At which biaxial strain in the (0001) plane does the mean nearest-neighbour distance of Ga4SeS3 (P3m1) reach 2.3519 Å, within 0.0020 Å? This was determined with PET-MAD-S 1.6+D3(BJ) calculations in UPET. Only the settings -1.6, -0.8, 0, +0.8 and +1.6 % were accessible in the calculations.

A value of 2.3606 Å is obtained in the first run, at 0 %. Given that stretching a crystal usually moves its atoms apart, and that the value so far is too high, the next setting is -1.6 %. It gives 2.3435 Å.

A linear estimate from the last two points puts the target near -0.81 %, so the next run is at -0.8 %, the closest available setting. It yields 2.3523 Å. This lies within the tolerance, so the search ends here.